This section locates the biaxial strain in the (0001) plane at which the calculated density of CuPt (R-3m) equals 15.476 g/cm³, within 0.030 g/cm³. All runs use PBE in GPAW. No setting other than -1, 0, +1 and +2 % can be sampled.

We start at 0 % and obtain 15.289 g/cm³. -1 % is chosen next because the value is too low and stretching a crystal usually lowers its density. This run gives 15.475 g/cm³. This value falls inside the tolerance, which concludes the search.